Share of Co replaced by Ni required for a target maximum zone-centre vibration frequency in LiCo2Ge (Heusler)

Calculations with PET-OMat-S in UPET 0.3.1 are used to find the share of Co replaced by Ni at which LiCo2Ge (Heusler) has a maximum zone-centre vibration frequency of 483.94 cm⁻¹, within 0.60 cm⁻¹. Runs are restricted to 0, 33.3, 50, 83.3 and 100 %.

A first run is made at 33.3 % and gives 482.03 cm⁻¹.

The value lies below the target. To establish the direction, a further run is made at 83.3 %, which gives 466.27 cm⁻¹.

Since the last step was in the wrong direction, 0 % is tried instead. It yields 483.55 cm⁻¹.

This lies within the tolerance of the target, and the search is stopped here.